Which of the crystals of space group I4mm has the wanted density

The search covers 10 crystals of space group I4mm. The goal is a density of 4.49 g/cm³, within 0.20 g/cm³. Each candidate is calculated in turn with PET-MAD-S 1.6 in UPET 0.3.1. The candidates and their known mean atomic mass are as follows:

| candidate | mean atomic mass (u) |
|---|---|
| Zr3Hf4C3N4 | 77 |
| ZnPb4Se4S | 124 |
| Ba2SrSc2S6 | 59 |
| LiLaSi3 | 46 |
| SrAgSi3 | 56 |
| LaRhSi3 | 65 |
| SrPd2SbAs | 99 |
| TaNbO5 | 51 |
| Ti3Cu4W | 73 |
| TaVO5 | 45 |

Earlier results for crystals of space group I4mm show that a higher mean atomic mass mostly goes with a higher density. This guides the choice among the candidates.

The search starts with Ti3Cu4W, whose density is 8.65 g/cm³. The result lies above the target. Next is LiLaSi3, with a lower mean atomic mass of 46 u. It gives 4.18 g/cm³. The result lies below the target. Next is TaNbO5, with a higher mean atomic mass of 51 u. It gives 4.48 g/cm³. This is the crystal that was sought. The search ends.